We want to find, among 10 crystals of space group C2/c, one whose longitudinal speed of sound is 4.274 km/s to within 0.100 km/s. Each candidate is calculated in turn with PBEsol in the unnamed plane-wave code.

For each candidate, the volume per atom is known from earlier work, and the table below summarises it.

| candidate | volume per atom (Å³) |
|---|---|
| Fe5B2 | 9.24 |
| LaNbSe4 | 25.71 |
| Na3ClF2 | 15.88 |
| LaNbS4 | 22.63 |
| LaNbO4 | 13.58 |
| FeTeO4F | 14.18 |
| SrCoGe2O6 | 12.37 |
| LuBiO4 | 12.62 |
| Co5B2 | 8.88 |
| AlInS2 | 23.28 |

Earlier results for crystals of space group C2/c show that those with a larger volume per atom mostly have a lower longitudinal speed of sound, and this guides which candidate to try next. Starting with LaNbSe4, the longitudinal speed of sound is 3.898 km/s. Below target. A candidate with a smaller volume per atom is taken: AlInS2, volume per atom = 23.28 Å³, giving 3.234 km/s. With AlInS2 the value moved the wrong way, so factors other than the volume per atom must play a part. The search goes on. Because the result is too low, we choose Na3ClF2 next, whose volume per atom of 15.88 Å³ is smaller. Its value is 4.340 km/s. Since the result agrees with the target value, 4.274 km/s, within the tolerance, this is the crystal we wanted.